### Finding the strain along [0001] under uniaxial stress at which Ni3Sn2S2 (R-3m) reaches a given density of states near the Fermi level

We searched for the strain along [0001] under uniaxial stress that brings the density of states near the Fermi level of Ni3Sn2S2 (R-3m) to 0.53 states/eV per atom within 0.01 states/eV per atom, using LDA+SOC in VASP. These calculations use structures relaxed with PBEsol. We can run at -2.4, -1.2, 0, +1.2 and +2.4 % and at no other setting.

A first calculation at 0 % yields 0.50 states/eV per atom.

This falls short of the target, but a single run cannot show the direction. At -2.4 %, the second run yields 0.47 states/eV per atom.

A straight line through the last two runs reaches the target near +2.4 %. The nearest available setting, +2.4 %, gives 0.55 states/eV per atom.

From a straight line through the last two runs, the estimate is +1.2 %. The run at +1.2 %, nearest to it, gives 0.53 states/eV per atom.

The target, 0.53 states/eV per atom, is met within tolerance, and the search ends.